Which of 13 crystals that contain selenium has a formation energy of -1.8744 eV/atom, within 0.0700 eV/atom? The candidates were calculated one at a time with LDA in VASP to answer this. The following table gives the known mean atomic mass of each candidate.

| candidate | structure | mean atomic mass (u) |
|---|---|---|
| MgZn4SeS4 | R3m | 49.30 |
| Mg3SeS2 | P3m1 | 36.00 |
| ScInSe2 | I4/mcm | 79.43 |
| Zn3Be2Te4Se | Imm2 | 80.35 |
| Ge2Sn2Te3Se3 | Cm | 100.24 |
| WSeO6 | P6/mmm | 44.85 |
| In4TeSe2S | P3m1 | 97.11 |
| CsRb3WSeO6 | P3 | 62.34 |
| SiGe3Se4S4 | P1 | 57.51 |
| SrGeSe3 | cubic perovskite | 79.43 |
| TaNbAl2Se8 | C2/m | 79.97 |
| Na4SeSO8 | F222 | 23.64 |
| Hg3SeS2 | I-4m2 | 124.14 |

Earlier results for crystals that contain selenium show that those with a higher mean atomic mass mostly have a higher formation energy, and this guided the choice of candidates. The search begins with TaNbAl2Se8, which gives a formation energy of -0.6734 eV/atom. Being too high, the result leads to Na4SeSO8, a candidate with a lower mean atomic mass of 23.64 u. Its calculation gives -1.8808 eV/atom. The value is close enough to -1.8744 eV/atom to identify this crystal as the one sought, after two runs.